Here we have 13 crystals that contain bismuth. We want one whose band gap is 0.6 eV, give or take 0.1 eV. The runs use PBEsol in GPAW 26.7.0, one candidate at a time. Before these calculations, all structures had been relaxed with r2SCAN. For each candidate we already know the mean atomic mass:

| candidate | mean atomic mass (u) |
|---|---|
| KBiS2 (R-3m) | 78.05 |
| PbBiSbS3O3 (P1) | 75.79 |
| Cu3BiTe4 (I-42m) | 113.75 |
| TaNb5Bi6 (Cm) | 158.28 |
| LaAl2BiO6 (P-3m1) | 49.78 |
| Sc3Ge2BiTe8 (Pm) | 107.85 |
| In4BiSbP2 (Pm) | 106.50 |
| AlCoBi2O6 (R3) | 59.99 |
| Na3BiO4 (P2/c) | 42.74 |
| RhBi2 (P2_1/c) | 173.62 |
| Cs2AuBiI6 (P4/mmm) | 143.32 |
| TlBiS2 (R-3m) | 119.37 |
| In3BiP2 (I-4m2) | 102.56 |

The mean atomic mass helps us here. In earlier results for crystals that contain bismuth, crystals with a higher mean atomic mass mostly had a smaller band gap. Our first choice is In3BiP2. The calculated band gap is 0.0 eV. This lies below the target. So we move to a lower mean atomic mass. AlCoBi2O6 has 59.99 u and gives 0.7 eV. With this crystal the search is complete.